The task: find among 10 crystals of space group P2_13 one whose formation energy is −1.3105 eV/atom, within 0.0400 eV/atom. I worked through the candidates one at a time with PBE in SIESTA. Earlier calculations already give the mean nearest-neighbour distance of each candidate, and I have collected them in the table below.

| candidate | mean nearest-neighbour distance (Å) |
|---|---|
| AlPt | 2.63 |
| RuSi | 2.40 |
| Hg3PBrO4 | 1.96 |
| Hg3PIO4 | 1.98 |
| CoSi | 2.32 |
| OsSi | 2.40 |
| NiSi | 2.37 |
| Hg3PClO4 | 1.95 |
| FeSi | 2.28 |
| BeAu | 2.45 |

Among crystals of space group P2_13, earlier results suggest that a larger mean nearest-neighbour distance mostly goes with a higher formation energy. That gave me a way to choose.

1. The search opens with FeSi, whose formation energy turns out to be −0.4604 eV/atom.
2. That is too high, so next comes a crystal with a smaller mean nearest-neighbour distance: Hg3PClO4, with 1.95 Å. It gives −1.2998 eV/atom.

This is the crystal I was looking for, and the search ends after two runs.